**PdTe (NiAs type): reaching a target product of resistivity and mean free path by varying the biaxial strain in the (0001) plane**

For PdTe (NiAs type), the task is to find the biaxial strain in the (0001) plane at which the product of resistivity and mean free path comes to 9.594 ×10⁻¹⁶ Ω m², give or take 0.060 ×10⁻¹⁶ Ω m². The runs were done with r2SCAN in the unnamed plane-wave code. One thing to be aware of is that the setting cannot be varied freely. Runs are possible at -1.5, -0.75, 0, +0.75 and +1.5 % and at no other values.

I started at 0 %, which gives 10.432 ×10⁻¹⁶ Ω m². This is above the target. With only one point it is not clear in which direction to move, so I tried -1.5 % next, which gives 10.776 ×10⁻¹⁶ Ω m². Moving this way made things worse. Going back to the other side, at +0.75 %, gives 10.186 ×10⁻¹⁶ Ω m². Moving in the same direction was correct but did not go far enough. At +1.5 %, further along, the value is 9.627 ×10⁻¹⁶ Ω m². That is within the tolerance, so the search stops here.